This page records a search among 13 crystals that contain hafnium for a band gap of 3.12 eV, within 0.20 eV. Each candidate is calculated in turn with MS2 in VASP 6.6.1. Prior to these calculations, the structures were relaxed with PBEsol. The table below gives the known mean atomic mass of every candidate.

| candidate | mean atomic mass (u) |
|---|---|
| Ce2HfO6 (P-3m1) | 61.64 |
| HfO2 (rutile) | 70.16 |
| HfCrAs4 (Cm) | 88.36 |
| Ba2HfTiO6 (P4/mmm) | 59.70 |
| Hf3TiO8 (Amm2) | 59.28 |
| HfTiPb2O6 (P4/mmm) | 73.68 |
| CaHfO3 (cubic perovskite) | 53.31 |
| HfSi2SnO8 (I-4m2) | 40.11 |
| ZrHf2TiO8 (Pm) | 52.01 |
| HfO2 (P4_2/nmc) | 70.16 |
| HfSi (Pnma) | 103.29 |
| ZrHfSi2O8 (I-4m2) | 37.82 |
| HfSiO4 (P2) | 45.10 |

The candidates were chosen with the help of a trend seen in earlier results for crystals that contain hafnium: where the mean atomic mass is higher, the band gap is mostly smaller.

HfSi2SnO8 is calculated first, and its band gap comes out as 3.34 eV.

The result is above the target. HfSiO4, whose mean atomic mass is higher (45.10 u), is calculated next, and 4.98 eV is obtained.

With HfSiO4, the result moved away from the target instead of toward it. The mean atomic mass is evidently not all that counts, and further candidates are tried. Since the value is too high, a higher mean atomic mass is looked for. Ce2HfO6 (61.64 u) is chosen and gives 1.88 eV.

The linear estimate from the last two results is a mean atomic mass of about 55.02 u. The remaining candidate nearest to that is CaHfO3, at 53.31 u, and it gave 4.00 eV.

Fitting a straight line to the last two results gives a mean atomic mass of about 56.77 u. So Hf3TiO8 is next, at 59.28 u. Its result is 3.16 eV.

This crystal matches the target of 3.12 eV within the tolerance and is taken as the result of the search.